# Biaxial strain in the (001) plane as a control on the volume per atom of KMgH3 (cubic perovskite)

We sought the biaxial strain in the (001) plane at which the volume per atom of KMgH3 (cubic perovskite) reached 13.288 Å³ to within 0.020 Å³, using SevenNet-l3i5 calculations in SevenNet. The available runs covered -0.75, 0, +0.75 and +1.5 % and no other settings.

A first run at 0 % gave 13.035 Å³. +1.5 % came next and gave 13.293 Å³. It was chosen because the value had been too low and stretching a crystal usually gives it more volume. This was within the tolerance, and the search ended after two runs. Interpolating between runs, exactly 13.288 Å³ would have been reached at about +1.471 %.